### SrRuO3 (Pnma): biaxial strain in the (001) plane for a specified volume per atom

For SrRuO3 (Pnma), the biaxial strain in the (001) plane giving a volume per atom of 12.300 Å³, within 0.020 Å³, is located through PET-OMat-S calculations in UPET 0.3.1. The answer must come from runs at -3, -2, -1 and 0 %, since these are the only settings that can be computed.

Starting at 0 % gives 12.440 Å³.
Stretching a crystal usually gives it more volume. As the value is too high, −2 % is the next setting to try. It gives 12.162 Å³.
The last two runs, joined by a straight line, meet the target at roughly −1.0 %. The next run is at −1 %: 12.298 Å³.
The result lies within the tolerance, and no further runs are needed.